# Finding the thickness of a hydrogen-capped film with (110) faces at which SiGe (zinc blende) reaches a chosen ionisation energy

Using VASP with optB86b-vdW, several runs were made to find the thickness of a hydrogen-capped film with (110) faces at which SiGe (zinc blende) has an ionisation energy of 4.615 eV, allowing a difference of 0.010 eV. For the relaxation of the crystal structures, PBE was used, a different method from the one behind these values. Only a fixed set of settings is available for the runs, namely 4, 9.9, 15.9 and 21.8 Å.

The value at 21.8 Å, the first setting tried, is 4.582 eV. Since the first result was too low and it came from the setting at the very end of the range, the search had to move in the only direction left. This led to 9.9 Å, which gave 4.691 eV.

The results at 9.9 Å and 21.8 Å are on either side of the target. The next run is therefore at 15.9 Å, between them, and gives 4.609 eV. With this value inside the tolerance, the search is finished.